The aim here is to find the share of Ti replaced by Nb at which the transverse speed of sound of TiB2 (P6/mmm) reaches 6.2 km/s within 0.1 km/s, using PET-OMAD-S calculations in UPET. Runs are available at 0, 33.3, 66.7 and 100 % and at no other settings, which means the setting in question can only be one of these.

At 33.3 %, the first value obtained is 6.5 km/s. Since the value is too high and one run cannot indicate the direction, a second calculation is carried out at 100 %, with a result of 5.1 km/s. The target now lies between the results at 33.3 % and 100 %, so the next run is made at 66.7 %, between the two, and gives 5.8 km/s. Although 6.2 km/s falls between the results of the adjacent settings 33.3 % and 66.7 %, neither lies within the tolerance, so the search ends without a match. The best available setting is 33.3 %, giving 6.5 km/s, and interpolating linearly between the two results gives about 48 %.

Each run mentioned above appears in the table that follows, listed in the sequence in which it was made.

```
share replaced (%)  transverse speed of sound (km/s)
33.3                                             6.5
100                                              5.1
66.7                                             5.8
```